The task was to set the biaxial strain in the (0001) plane so that TiNbAlC (P-3m1) had an in-plane stress of -2.78 GPa, within 0.50 GPa. Calculations with PET-MAD-S 1.6 in UPET 0.3.1 answered it. Runs were possible only at -1.5, -0.75, +0.75 and +1.5 %.

We started at +1.5 %. The result was 4.42 GPa.

So far the result was too high. It is known that more stretching needs more tensile stress. That pointed to -0.75 % as the next setting. The run gave -2.49 GPa.

That fell within the tolerance. No further run was needed.